**Finding the wanted minimum direct gap among crystals that contain boron**

Goal: among 14 crystals that contain boron, one with a minimum direct gap of 2.752 eV, within 0.200 eV. The minimum direct gap is calculated per candidate with r2SCAN in VASP. Known values of the mean nearest-neighbour distance from earlier calculations are given for all candidates in the table below.

| candidate | mean nearest-neighbour distance (Å) |
|---|---|
| AlBP2 (P-4m2) | 2.12 |
| Al2BAsP2 (Imm2) | 2.14 |
| B6Sb (R-3m) | 1.82 |
| KBe2BO3F2 (R32) | 1.59 |
| LiBC (P6_3/mmc) | 1.84 |
| Ba2ZnB2O6 (R-3m) | 1.70 |
| Y3Sc2BN6 (P2/m) | 2.15 |
| ScAl2B5As8 (Cm) | 2.18 |
| Ga3BAs4 (P-43m) | 2.26 |
| Y3Sc2BN6 (P3m1) | 2.27 |
| Al2BN3 (P6_3mc) | 1.72 |
| BP (R-3m) | 1.87 |
| Sc3In4BN8 (P3m1) | 2.02 |
| Sc2Al3BN6 (Cm) | 1.81 |

Within crystals that contain boron, earlier results show that the minimum direct gap is mostly smaller when the mean nearest-neighbour distance is larger. Candidates are chosen with this in mind. The first candidate is ScAl2B5As8. Its minimum direct gap comes out as 0.401 eV. This is too low, so the next candidate has a smaller mean nearest-neighbour distance: BP, with 1.87 Å. It gives 2.780 eV. This crystal meets the target of 2.752 eV, and the search stops here.